Using r2SCAN in VASP, we calculate the minimum optical phonon frequency of PtIr (R-3m) at several settings of the biaxial strain in the (10-10) plane, looking for the one that gives 99.08 cm⁻¹ within 2.00 cm⁻¹. Runs are available at -1.5, 0, +1.5 and +3 % and at no other settings.

Our starting point is −1.5 %, which gives 115.39 cm⁻¹. The value from the first run, made at the end of the range, is too high. The remaining settings all lie on one side, so 0 % comes next. It yields 110.39 cm⁻¹. The straight line through our last two points crosses the target near +3.4 %. Running at +3 %, the closest setting, gives 93.59 cm⁻¹. A straight line through the last two runs reaches the target at about +2.0 %. The nearest available setting is +1.5 %, which gives 102.07 cm⁻¹. No setting reaches the target within the tolerance. The target of 99.08 cm⁻¹ lies between the results for the neighbouring settings +1.5 % and +3 %, but neither result is close enough. The closest is +1.5 %, with 102.07 cm⁻¹. A straight line between the two results reaches the target at about +2.0 %.